### Screening crystals of space group I-42m for a target Young's modulus

Here the question is which of 10 crystals of space group I-42m reaches a Young's modulus of 60 GPa, give or take 6 GPa. The Young's modulus is computed for one candidate at a time, with PET-OMat-S in UPET. Earlier calculations provide the volume per atom of all candidates, listed here.

```
candidate      volume per atom (Å³)
Al2Ga2PN3                      13.3
La4MnFeCo2Si4                  20.3
LiGa2CuTe4                     29.1
Al2GaInSb4                     31.6
HfCo4Ge6                       15.0
Li3BiO4                        12.5
Na2FeSnS4                      25.3
NaZn2AlTe4                     32.3
InCd2CuS4                      23.8
Zn2AlAgTe4                     30.5
```

Earlier results for crystals of space group I-42m show that those with a larger volume per atom mostly have a lower Young's modulus, and we use this to guide the choice.

The search begins with Al2Ga2PN3, for which the Young's modulus is 206 GPa. Because the last result is too high, the next choice is Al2GaInSb4, a crystal with a larger volume per atom (31.6 Å³). It gives 64 GPa. This matches the target of 60 GPa within the tolerance, so this crystal is the one we were looking for, found after two runs.